For Al2SiO5 (Pnnm), the strain along [001] under uniaxial stress required to bring the mean nearest-neighbour distance to 1.693 Å, within 0.001 Å, was established by a series of rigid-ion Morse calculations with LAMMPS 22 Jul 2025. The available settings are restricted to 0, +1.5, +3 and +4.5 %.

At 0 %, a value of 1.678 Å was obtained.

The value obtained so far was too low. Since stretching a crystal usually moves its atoms apart, the search moved to +3 %, which gave 1.689 Å.

A linear estimate from the previous two runs suggests +4.1 %. Accordingly, +4.5 % was chosen as the nearest available setting, yielding 1.693 Å.

With this value, the target is reproduced within the tolerance, and the search was terminated.

For reference, the runs discussed above are tabulated below in the order in which they were made.

\begin{tabular}{lr}
\hline
strain (\%) & mean nearest-neighbour distance (Å) \\
\hline
0 & 1.678 \\
3 & 1.689 \\
4.5 & 1.693 \\
\hline
\end{tabular}